The aim here is to find the strain along [0001] under uniaxial stress that gives VInC2 (P3m1) a transverse strain of 0.324 % within 0.050 %. All calculations were done with PBE in Quantum ESPRESSO. Only -2, -1, +1 and +2 % can be used as settings.

I started at +2 %, which gives −0.446 %. At this point the result was too low. It is known that a crystal that is stretched in one direction usually shrinks across it, so the next run used −1 % and gave 0.230 %. The change was in the right direction but too small. Going further, to −2 %, gives 0.471 %. The search ends without a setting inside the tolerance. Settings −2 % and −1 % are neighbours and bracket the target of 0.324 %, yet both miss it. I report −1 % as the closest, giving 0.230 %, and a linear interpolation between −2 % and −1 % places the target at roughly −1.4 %.